This search covers 14 crystals of the WC type and targets a density of states near the Fermi level of 0.453 states/eV per atom within 0.020 states/eV per atom. The density of states near the Fermi level is calculated for each candidate in turn, with revTPSS in VASP. Earlier calculations give the mean nearest-neighbour distance of each candidate, listed below.

```
candidate  mean nearest-neighbour distance (Å)
WP                                        2.45
LiPb                                      3.04
TaN                                       2.23
FePd                                      2.64
LiPd                                      2.62
LiIr                                      2.64
TaAs                                      2.61
CdPb                                      3.29
GaN                                       2.16
MgPb                                      3.26
ZnPb                                      2.98
MoP                                       2.45
HfS                                       2.59
HgPb                                      3.29
```

For crystals of the WC type, earlier results suggest that the density of states near the Fermi level is mostly higher where the mean nearest-neighbour distance is larger, and the search follows this trend.

1. HfS comes first, and its density of states near the Fermi level is 0.066 states/eV per atom.
2. Since the value falls short, we try MgPb, whose mean nearest-neighbour distance is larger at 3.26 Å. It gives 0.472 states/eV per atom.

This crystal fits the search, and no further candidates need to be checked.